The question is this. Which of 13 crystals that contain magnesium has a formation energy of −0.9986 eV/atom, within 0.0800 eV/atom? The formation energy is calculated for one candidate at a time, with PBEsol in VASP.

The mean atomic mass requires no new calculation. The table shows it for every candidate.

```
candidate	mean atomic mass (u)
Na2MgSiO4 (C222_1)	20.30
CaMg2CdO4 (Cm)	33.14
MgAl2S4 (spinel)	29.50
Mg3Pb2As2O2 (I4/mmm)	74.35
MgZn2HgO4 (Cm)	52.46
SrMg2CO (P3m1)	32.85
LiMg7 (Im-3m)	22.13
Mg3ZnO4 (Cm)	25.29
Mg2ZnCdTe4 (P-4m2)	92.10
Mg3MnO4 (Pm-3m)	23.98
Mg2SnSe2O2 (Cm)	51.04
Mg3ZnSO3 (Amm2)	27.29
MgF2 (rutile)	20.77
```

Earlier results suggest a rule that holds for crystals that contain magnesium. Where the mean atomic mass is higher, the formation energy is mostly higher as well. We follow this rule in choosing candidates.

The search starts with Mg3MnO4, which gives −2.4220 eV/atom. Too low. We move to a higher mean atomic mass and select Mg2SnSe2O2, with 51.04 u. There the value is −1.3984 eV/atom. The result lies below the target. We therefore turn to a crystal with a higher mean atomic mass: MgZn2HgO4, at 52.46 u. Its value is −1.4438 eV/atom. Against expectation, MgZn2HgO4 moved away from the target. The mean atomic mass is a useful guide, but not a complete one. We proceed. To bring the value up we choose a higher mean atomic mass: Mg3Pb2As2O2 has 74.35 u and gives −0.9796 eV/atom. This crystal meets the requirement, and the search ends.